The aim of this search is to find which of 9 crystals that contain sodium has a Young's modulus of 78 GPa, within 4 GPa. The Young's modulus is calculated with PET-OMAD-S+D3(BJ) in UPET 0.3.1 for one candidate at a time. The following table collects the formation energy of every candidate, taken from earlier calculations.

```
candidate           formation energy (eV/atom)
NaVSeS (P-6m2)                           -1.09
NaInCd2Se4 (I-42m)                       -0.59
NaSrIn3P4 (P-43m)                        -0.24
NaTaSeS (P-6m2)                          -1.20
BaNa2S2 (P-3m1)                          -1.61
NaAlSi2N4 (I-4)                          -1.17
NaCdP (P6_3mc)                           -0.20
NaLiCl2 (P4/mmm)                         -1.92
NaLi2As (Heusler)                        -0.68
```

For crystals that contain sodium, it is known from earlier results that the formation energy and the Young's modulus mostly move in opposite directions: those with a higher formation energy tend to have a lower Young's modulus. This served as a guide in choosing.

For NaVSeS, the first candidate, the Young's modulus is 130 GPa.

Since the result lies above the target, the next candidate should have a higher formation energy. This is NaLi2As, with -0.68 eV/atom, and its calculation gives 76 GPa.

Since this lies within the tolerance, the crystal in question is the one sought, and the search stops after two runs.